Our aim is to tune the thickness of a film with (100) faces until the density of states near the Fermi level of WP2 (C2/m) equals 0.444 states/eV per atom within 0.007 states/eV per atom, with every step computed using optB88-vdW in CP2K. The structures used here were not relaxed with the same method but had been relaxed beforehand with PBE. Runs can be made at 3.7, 7.4, 11.2 and 14.9 Å, but not at values in between or beyond these.

Starting at 11.2 Å, we obtain 0.470 states/eV per atom.

So far the value is above the target. To learn which way to go, we make a second run at 14.9 Å, and it returns 0.447 states/eV per atom.

This meets the target of 0.444 states/eV per atom within the tolerance, and so the search is finished.